# What biaxial strain in the (0001) plane gives WMoS4 (P-6m2) the density we are after

You wanted to know what biaxial strain in the (0001) plane brings the density of WMoS4 (P-6m2) to 6.199 g/cm³, give or take 0.020 g/cm³. I ran PBE+D3(BJ) calculations in VASP 6.6.1 to find out. We can run at 0, +1.5, +3 and +4.5 %, but not at anything in between or beyond those.

Starting at 0 %, I obtained 6.512 g/cm³. Because stretching a crystal usually lowers its density, a value that is too high tells you which side of the range to search. I therefore went to +3 % and got 6.197 g/cm³. That falls within the tolerance, so no further runs were needed. Interpolating between the runs, exactly 6.199 g/cm³ would be reached at about +2.98 %.